ZnHgTeSe (R3m): matching a target mean nearest-neighbour distance by varying the strain along [0001] under uniaxial stress

We searched for the strain along [0001] under uniaxial stress that gave ZnHgTeSe (R3m) a mean nearest-neighbour distance of 2.579 Å, within 0.001 Å. The calculations used MACE-MPA-0 in MACE. Runs were possible only at -3, -2, -1 and 0 %.

At 0 %, the first run gave 2.594 Å. We had a value that was too high. The physics was clear: stretching a crystal usually moves its atoms apart. So -2 % came next. Its result was 2.583 Å. From the last two runs, a straight line gave about -2.7 %. We took -3 %, the closest available. It gave 2.579 Å. The target was 2.579 Å, and this result fell within the tolerance. The search ended.

The runs were as follows, in order.

```
strain (%)  mean nearest-neighbour distance (Å)
0                                         2.594
-2                                        2.583
-3                                        2.579
```